**Which of the crystals that contain selenium has the wanted effective hole mass**

The question is which of 10 crystals that contain selenium reaches an effective hole mass of 0.275 mₑ within 0.020 mₑ. Each candidate gets its own LDA calculation in FLEUR MaX-R8.1. The crystal structures were relaxed beforehand with PBE+D3(BJ), not with the method used here.

The minimum direct gap of each candidate is known from earlier calculations:

```
candidate   structure  minimum direct gap (eV)
Hf2Sn2SeS7       P3m1                     0.95
MoSeS           P-3m1                     1.58
MoSeS             R3m                     1.67
Sn3SeS5          P3m1                     1.00
Zr2SeS3          P3m1                     0.93
PtSn2SeS5          Cm                     1.04
In4SeS3          P3m1                     0.42
In2SeS         P6_3mc                     0.36
WMoSe2S2           Pm                     1.39
Ga3InSe2S2       P3m1                     0.70
```

In earlier results for crystals that contain selenium, the minimum direct gap and the effective hole mass mostly rise together, with a larger minimum direct gap usually meaning a larger effective hole mass. This guides my choice.

1. I start with In4SeS3, which gives 0.155 mₑ.
2. To bring the value up I go to a larger minimum direct gap: Ga3InSe2S2 at 0.70 eV gives 0.222 mₑ.
3. Drawing a straight line through the two most recent results, the target corresponds to a minimum direct gap of roughly 0.92 eV. Of the candidates left, Zr2SeS3 (0.93 eV) is nearest, and its result is 0.284 mₑ.

This crystal meets the target within the tolerance, and I stopped after three runs.